The density of InAlN2 (P3m1) is to be brought to 3.268 g/cm³, within 0.100 g/cm³, by varying the share of In replaced by Sc. Each run is a PET-OMat-S calculation in UPET. The accessible settings are limited to 0, 33.3, 66.7 and 100 %.

Starting at 33.3 %, the result is 4.671 g/cm³.

Since the value is too high and the direction is not yet known, the next run is at 66.7 %. It gives 3.992 g/cm³.

Not far enough yet. At 100 %, further in the same direction, the result is 3.295 g/cm³.

That is within the tolerance. The search stops here, after three runs.